# Finding the pressure that gives Mg5PbSe3S3 (Cm) a chosen band gap

This search concerns Mg5PbSe3S3 (Cm). We want its band gap to come to 2.332 eV, within 0.030 eV, by choosing the pressure. Each setting is calculated with HSE06@PBE in GPAW 26.7.0. The crystal structures were relaxed beforehand with r2SCAN. The calculations can be done only at 0, 2, 4 and 8 GPa.

The first run is at 0 GPa. It gives 2.867 eV. The first run was made at an extreme setting. Its result was too high. That leaves only the settings on one side. The next choice is 2 GPa, which gives 2.865 eV. The last step went the right way but not far enough. So we go further, to 4 GPa. It gives 2.788 eV. The last change helped, but not enough. We go on to 8 GPa, which gives 2.336 eV. The result agrees with 2.332 eV within the tolerance. The search ends after four runs.

All runs just described are gathered in the table below. Read it from top to bottom to follow the order of the work.

| pressure (GPa) | band gap (eV) |
|---|---|
| 0 | 2.867 |
| 2 | 2.865 |
| 4 | 2.788 |
| 8 | 2.336 |